## The volume per atom of Mn5Fe5Si2B4 (Cm) as a function of biaxial strain in the (001) plane

The search concerns Mn5Fe5Si2B4 (Cm) and asks which biaxial strain in the (001) plane brings its volume per atom to 9.17 Å³, within 0.02 Å³. The answer is obtained from PBEsol calculations in the unnamed plane-wave code. Calculations are available only at -3, -2, -1 and 0 %.

Starting at 0 %, the calculation gives 9.53 Å³. So far the result is too high. It is known that stretching a crystal usually gives it more volume. The search therefore moves to -2 %, and the result there is 9.28 Å³.

A straight line through the two most recent results suggests the target near -2.9 %. The closest available setting is at -3 %, and there the value is 9.16 Å³. With this result inside the tolerance, the search is complete after three runs.